Our goal is a band gap of 1.460 eV, within 0.040 eV, among 10 crystals of space group P-4m2 that contain sulfur. We compute the band gap of one candidate after another with PBE+D3(BJ) in the unnamed plane-wave code.

We already know the volume per atom of each candidate from previous calculations. The values are as follows.

```
candidate  volume per atom (Å³)
TiSiS4                    21.51
Bi2SI2O                   26.72
SiSnS4                    22.93
LiGaS2                    18.68
Bi2SCl2O                  21.66
LiAlS2                    18.39
SiPbS4                    23.39
HfSn3S8                   22.09
Bi2SBr2O                  23.36
SiGeS4                    21.27
```

Earlier results for crystals of space group P-4m2 that contain sulfur show that those with a larger volume per atom mostly have a smaller band gap. We use this to guide the choice.

First we calculate TiSiS4, which gives a band gap of 0.712 eV. Too low. A smaller volume per atom should help, so we try LiAlS2 (18.39 Å³) and get 2.486 eV. That is too high, so we turn to a crystal with a larger volume per atom: SiGeS4, with 21.27 Å³. It gives 1.384 eV. We need a higher value, so we choose LiGaS2, with a smaller volume per atom of 18.68 Å³. Its result is 1.437 eV. The result lies within the tolerance of the target, which makes this the crystal we seek.